Out of 15 crystals of space group Pmm2, I looked for one with a minimum optical phonon frequency of 118 cm⁻¹, within 3 cm⁻¹. Each candidate was calculated in turn using PET-OMat-S in UPET 0.3.1.

The bulk modulus of each candidate is already known from earlier calculations and is listed in the table below.

\begin{tabular}{lr}
\hline
candidate & bulk modulus (GPa) \\
\hline
FeNi4Pd2Pt & 186 \\
Co3Ni2Pt3 & 168 \\
NbWSiC & 222 \\
ScHf2V & 78 \\
CoNi2Cu6Pt3 & 173 \\
ZnRuB4 & 203 \\
Mg3HgSe2S2 & 48 \\
PtIr2RuSi8 & 175 \\
TaCrMo2P4 & 199 \\
Ga3In3As5P & 54 \\
CuAuPdSn & 116 \\
HfSi5Ge2C4 & 131 \\
Cr2TlBiO6 & 64 \\
Na4Cr4As3P & 42 \\
FeCoPd2 & 164 \\
\hline
\end{tabular}

Previous results indicate that, for crystals of space group Pmm2, those with a higher bulk modulus tend to have a higher minimum optical phonon frequency as well. I used this to select the candidates. For the first candidate, FeCoPd2, the minimum optical phonon frequency is 99 cm⁻¹. The result falls short of the target, so ZnRuB4 was chosen for its higher bulk modulus (203 GPa). It gives 88 cm⁻¹. The result for ZnRuB4 moved away from the target, against the rule of thumb, so the bulk modulus is clearly not all that matters. The search continues below. Since the result is too low, I moved to NbWSiC, whose bulk modulus is higher at 222 GPa, and this gives 117 cm⁻¹. This is close enough to 118 cm⁻¹ to meet the tolerance, so this crystal is the one that was wanted.